# Search over share of Ba replaced by Li for a set volume per atom in Ba (bcc)

Question: which share of Ba replaced by Li brings the volume per atom of Ba (bcc) to 21.17 Å³, within 2.00 Å³? Method: PET-OMAD-S in UPET 0.3.1. Runs are available only at 0, 25, 50, 75 and 100 %.

The first calculation is done at 0 %. It gives 58.15 Å³. The first run sat at the edge of the available settings. It came out too high. Settings on only one side are left to try. The run with 25 % gives 47.60 Å³. The last change moved the value the right way. Going further, to 50 %, gives 40.54 Å³. The last step went the right way but not far enough. The next run is at 75 %, further on. It gives 31.77 Å³. Still short of the target, though the last step helped. The search goes on to 100 %. There the value is 20.24 Å³. This lies close enough to the target of 21.17 Å³. The search stops after five runs.